We search 9 films that contain sulfur for an ionisation energy of 5.92 eV, within 0.07 eV. Each candidate needs its own calculation. These use PBEsol in VASP. For each candidate, the band gap is already known from previous calculations. The table collects them.

```
candidate	crystal structure	film	band gap (eV)
Mg2Zn3S5(11-20)	R3m	3.9 Å	3.099
GeSn4Te2S3(010)	R3m	4.2 Å	1.108
La2MgHfSO5(11-20)	–	11 Å, S at the surface	3.075
Zn2Cd3Se2S3(11-20)	R3m	8.1 Å	1.728
Cs2S3(100)	Cmc2_1	15.1 Å	1.434
Mg3ZnS4(11-20)	R-3m	3.6 Å	3.148
NaLiS2(010)	C2/m	6.9 Å	0.880
Na2BiSbS4(11-20)	–	8 Å, Sb at the surface	1.696
Hg2TeS(11-20)	R3m	4.4 Å	1.279
```

Among films that contain sulfur, a larger band gap mostly goes with a higher ionisation energy. This is known from earlier results. It guides the choice of candidates. The first candidate is NaLiS2(010). Its ionisation energy comes out as 4.52 eV. This is too low. So we pick a crystal with a larger band gap: Zn2Cd3Se2S3(11-20), with 1.728 eV. It gives 5.89 eV. This crystal meets the tolerance. The search ends after two runs.